The question was at which biaxial strain in the (100) plane the strain normal to the plane of Na4CuPdF8 (P-1) comes to -1.9 %, within 0.2 %. We answered it with PBEsol calculations in the unnamed code. Runs can be performed at -1.6, -0.8, +0.8 and +1.6 %, and at no other setting.

The first run, at +0.8 %, gave -0.9 %. So far the result is too high. It is known that a crystal that is stretched in a plane usually gets thinner across it. The search therefore moves to +1.6 %. There the value is -1.8 %. This lies within the tolerance of the target value. No further runs are needed.